# Target maximum zone-centre phonon frequency without LO shift of GeTe (R3m) and the biaxial strain in the (11-20) plane that yields it

For GeTe (R3m), we vary the biaxial strain in the (11-20) plane until the maximum zone-centre phonon frequency without LO shift matches 127.9 cm⁻¹ within 0.4 cm⁻¹. All runs use PBEsol in the unnamed code. The available settings are limited to -0.8, 0, +0.8 and +1.6 %.

The first run, at 0 %, gives 124.4 cm⁻¹.
Since one run alone does not reveal the direction and the value is too low, we try +0.8 % next and obtain 127.6 cm⁻¹.
This value is within the tolerance, which ends the search.